On the pressure required for a chosen density in Pb2SeS (R-3m)

We determine the pressure at which the density of Pb2SeS (R-3m) reaches 8.3 g/cm³ to within 0.1 g/cm³, using PBE calculations in CP2K. The settings considered here are limited to 0, 1.5, 3 and 4.5 GPa.

An initial run at 0 GPa yields 7.7 g/cm³.

The result to date is too low. It is established that pressure raises the density, so the search continues with 3 GPa, for which a value of 8.1 g/cm³ is obtained.

A straight line through the last two runs reaches the target at approximately 4.5 GPa. The nearest available setting, 4.5 GPa, gives 8.3 g/cm³.

This value meets the target within the tolerance, and no further calculations are required.